Objective: a maximum zone-centre phonon frequency without LO shift of 661.17 cm⁻¹ ± 20.00 cm⁻¹ among 11 crystals that contain silver. Method: PBE in VASP 6.6.1, one candidate per run. The mean nearest-neighbour distance of each candidate is known from earlier calculations and is listed below.

```
candidate	structure	mean nearest-neighbour distance (Å)
Ag2AuSn	Heusler	2.945
Cs2InAgCl6	Fm-3m	2.828
LiAgSO4	P6_3	1.704
TiAlAg	P3m1	2.838
Al2CuAg	P-6m2	2.634
Al4CuAg	P4/mmm	2.540
Hf2CdAg	P4mm	2.989
Ca2AgSi	Amm2	2.926
AgHgO	P4/mmm	2.290
GaAgO2	P6_3/mmc	2.049
Ag2Bi	P6/mmm	2.979
```

In earlier results for crystals that contain silver, mean nearest-neighbour distances and maximum zone-centre phonon frequencies without LO shift mostly moved in opposite directions: a larger mean nearest-neighbour distance, a lower maximum zone-centre phonon frequency without LO shift. This trend guides the selection here.

Starting with LiAgSO4, the calculated maximum zone-centre phonon frequency without LO shift is 1122.61 cm⁻¹. The value exceeds the target. Next is AgHgO, which has a larger mean nearest-neighbour distance (2.290 Å). Result: 462.39 cm⁻¹. A straight line through the last two results puts the target at a mean nearest-neighbour distance of about 2.114 Å. Of the remaining candidates, GaAgO2 (2.049 Å) is nearest. It gives 651.54 cm⁻¹. The value agrees with 661.17 cm⁻¹ within tolerance, which identifies this crystal as the one being searched for.